Using SIESTA at the PW91 level, I search for the biaxial strain in the (001) plane that brings the minimum direct gap of BaTiO3 (P4mm) to 2.225 eV, with a tolerance of 0.009 eV. I could only run calculations at -1, -0.5, 0, +0.5 and +1 %, so the answer is restricted to these settings.

My first run, at 0 %, gives 2.272 eV. Since the result is too high and one run does not indicate the direction, I add a run at +1 %, which gives 2.193 eV. Drawing a straight line through the two most recent results, I place the target at about +0.59 %. The calculation at +0.5 %, the closest setting available, yields 2.231 eV. The result agrees with 2.225 eV within the tolerance, which concluded the search. In total I made three runs.